# Finding a wanted maximum zone-centre phonon frequency without LO shift among crystals that contain oxygen

The search covers 11 crystals that contain oxygen, with the goal of a maximum zone-centre phonon frequency without LO shift of 775.13 cm⁻¹ to within 10.00 cm⁻¹. Candidates are calculated one by one with MACE-MPA-0 as implemented in MACE. The following table summarizes the mean nearest-neighbour distance of the candidates, as obtained in earlier calculations.

| candidate | mean nearest-neighbour distance (Å) |
|---|---|
| TaNbTl6O8 (Amm2) | 2.1994 |
| SrRuO3 (C2/m) | 2.1645 |
| Na4IrRuO6 (C2) | 2.1373 |
| Na12In2CuAgO8 (Amm2) | 2.1826 |
| Zr2HfVO8 (Amm2) | 2.0062 |
| Y2CO (R-3m) | 2.4857 |
| SrAu2SnO4 (P-3m1) | 2.0936 |
| HfWO5 (C2) | 1.9220 |
| TiCu2O4 (spinel) | 1.9250 |
| CrSiO4 (Cmmm) | 1.8168 |
| SrEu3O4 (Pm-3m) | 2.5600 |

Earlier results for crystals that contain oxygen indicate that the mean nearest-neighbour distance and the maximum zone-centre phonon frequency without LO shift mostly move in opposite directions. Candidates with a larger mean nearest-neighbour distance are therefore expected to have a lower maximum zone-centre phonon frequency without LO shift.

The search begins with Na12In2CuAgO8, and the calculation gives 588.88 cm⁻¹.

The value falls short of the target. The next choice is TiCu2O4, which has a smaller mean nearest-neighbour distance of 1.9250 Å, and the calculation gives 661.00 cm⁻¹.

The result lies below the target, so the search turns to CrSiO4, whose mean nearest-neighbour distance of 1.8168 Å is smaller. Its calculated value is 770.54 cm⁻¹.

That result is within the tolerance, so this is the crystal that was sought.